**Determination of the share of Pb replaced by Cd required for a target density in PbSe (rock salt)**

The density of PbSe (rock salt) was calculated with VASP at the PBE level for several values of the share of Pb replaced by Cd, until a value of 7.9 g/cm³ was reached within 0.1 g/cm³. The search is limited to the values 0, 25, 50, 75 and 100 %, at which calculations can be performed.

A value of 7.4 g/cm³ resulted from the initial run at 50 %. The value was too low. To establish the direction of the change, a further run was carried out at 100 %, which gave 6.7 g/cm³. Linear estimation from the last two runs gives approximately 14 %. The calculation was therefore performed at 25 %, the nearest setting available, and gave 7.6 g/cm³. Since the previous change was insufficient though correct in direction, the next run was made further on, at 0 %, yielding 7.9 g/cm³. This is within the tolerance, and the search was therefore ended.